The 10 crystals that contain gallium considered here are calculated one at a time with GFN1-xTB in tblite, until one gives a density of 4.5 g/cm³ within 0.1 g/cm³. For all candidates the mean atomic mass is available in advance:

```
candidate	mean atomic mass (u)
Al2GaP3 (P3m1)	36
Al3Ga2In2P7 (I-4m2)	48
Ga4SbP3 (P-43m)	62
AlGa4As5 (R3m)	68
GaAlAs2 (Pmn2_1)	62
AlGaAsP (P-4m2)	51
Al2Ga6As7P (P3m1)	64
Al5GaAsP5 (Pmm2)	36
Ga3InAs4 (R3m)	78
Ga3InAs4 (P-43m)	78
```

Within crystals that contain gallium, earlier work shows that a higher density is mostly found together with a higher mean atomic mass, and candidates are chosen accordingly.

Starting with Al5GaAsP5, one obtains 2.8 g/cm³. The result falls short of the target. The next candidate is therefore Al2Ga6As7P, whose mean atomic mass is higher at 64 u, and it yields 4.6 g/cm³. This crystal meets the target within the tolerance and is the one sought, found after two runs.